Which of the crystals that contain oxygen has the desired longitudinal speed of sound?

The task is to find, among 12 crystals that contain oxygen, one whose longitudinal speed of sound equals 6.5 km/s to within 0.1 km/s. Candidates are calculated one after another with SevenNet-0+D3(BJ), using SevenNet 0.13.0. The candidates are listed below together with their mean atomic mass, which is known beforehand.

\begin{tabular}{lrr}
\hline
candidate & structure & mean atomic mass (u) \\
\hline
SrTaSbO6 & F-43m & 54.0 \\
TiO2 & I4\_1/amd & 26.6 \\
Y4HfGe3O14 & R-3m & 44.4 \\
LaYZr2O7 & Imma & 47.5 \\
Na2Sr6BiSbO12 & R-3 & 49.7 \\
HfGeO4 & C2/m & 52.5 \\
La3YZr4O14 & R-3m & 49.8 \\
MgZnAl4O8 & F-43m & 23.3 \\
Ti2SiGeO8 & Imm2 & 27.0 \\
Sr2SnPbO6 & C2/m & 59.7 \\
CsCdCO3F & P-6m2 & 46.3 \\
KLiTa2O6 & Pmm2 & 50.4 \\
\hline
\end{tabular}

In crystals that contain oxygen, as earlier calculations show, a higher mean atomic mass mostly coincides with a lower longitudinal speed of sound. The search takes this tendency as its guide.

For La3YZr4O14, the first crystal examined, the result is 6.7 km/s. The result exceeds the target, and the search turns to a higher mean atomic mass. The choice is KLiTa2O6, at 50.4 u, which yields 6.5 km/s. This is the crystal the search was meant to find, and it took two runs to reach it.